Using revTPSS in VASP 6.6.1, we calculate the density of states near the Fermi level of 10 crystals that contain titanium one at a time until one reaches 0.93 states/eV per atom, within 0.04 states/eV per atom. LDA supplies the relaxed structures on which these calculations rest.

The mean atomic mass is known for all candidates. The table collects it.

```
candidate           mean atomic mass (u)
Ti3Co3Si2Ge (P-6)                   49.9
ZrTiN2 (P-6m2)                      41.8
ZrTiGe2 (Amm2)                      71.1
TiRe (Cmmm)                        117.0
TiW (Cmmm)                         115.9
TiTaWMo (Cmm2)                     127.2
TiMo (Cmmm)                         71.9
HfTiTa2Si4 (Pmm2)                   87.6
TiNbPb2O6 (P4/mmm)                  65.1
TiTa (Cmmm)                        114.4
```

Among crystals that contain titanium, a higher mean atomic mass mostly goes with a higher density of states near the Fermi level, according to earlier results. This guides our next pick.

For TiTaWMo, our first candidate, the density of states near the Fermi level is 1.02 states/eV per atom. Too high. A lower mean atomic mass should help, so we try TiRe (117.0 u) and get 0.93 states/eV per atom. This crystal meets the requirement, and we end the search.